The aim is the thickness of a film with (001) faces at which the mean nearest-neighbour distance of AgP2 (P2_1/c) comes to 2.243 Å, within 0.001 Å. The runs use PBEsol in VASP. Only the settings 3.6, 7.1, 10.7 and 14.2 Å can be computed.

Run one, at 3.6 Å: 2.234 Å. The opening run, at an extreme setting, gave too low a value. That leaves settings on a single side. Next is 10.7 Å, with a result of 2.256 Å. With the target bracketed by 3.6 Å and 10.7 Å, the next setting is 7.1 Å, which yields 2.244 Å. The value falls within the tolerance, and no further runs are needed.

For reference, the full set of runs follows in chronological order.

\begin{tabular}{lr}
\hline
thickness (Å) & mean nearest-neighbour distance (Å) \\
\hline
3.6 & 2.234 \\
10.7 & 2.256 \\
7.1 & 2.244 \\
\hline
\end{tabular}